Among 15 crystals of three elements, I'm looking for one whose transverse speed of sound comes to 2.83 km/s, within 0.10 km/s. Method: PBEsol in GPAW, one candidate per run. For reference, the mean atomic mass of each candidate, known beforehand:

| candidate | structure | mean atomic mass (u) |
|---|---|---|
| Zn3TeSe2 | I-4m2 | 80.3 |
| RbLiSe | P4/nmm | 57.1 |
| CsMnF3 | cubic perovskite | 49.0 |
| Mo2SiGe3 | Amm2 | 73.0 |
| Al2GeSe | I-42d | 51.4 |
| GaAgSe2 | P-4m2 | 83.9 |
| ZnSiN2 | R-3m | 30.4 |
| GaAgTe2 | P-4m2 | 108.2 |
| CdZnS2 | P-4m2 | 60.5 |
| InCuPt2 | P4/mmm | 142.1 |
| Al4As3P | Pmm2 | 45.5 |
| Zn2SeS | P-4m2 | 60.4 |
| CsMg4P3 | P4/mmm | 40.4 |
| CaSnTe2 | P4/mmm | 103.5 |
| CsLaSe2 | R-3m | 107.4 |

For crystals of three elements, previous results show the transverse speed of sound is mostly lower where the mean atomic mass is higher. We use this to pick the next candidate.

1. Candidate 1 is Zn2SeS, with a transverse speed of sound of 2.55 km/s.
2. Too low. Going to a lower mean atomic mass, I picked Al2GeSe (51.4 u), which gives 2.91 km/s.

That is the one. Finished after two runs.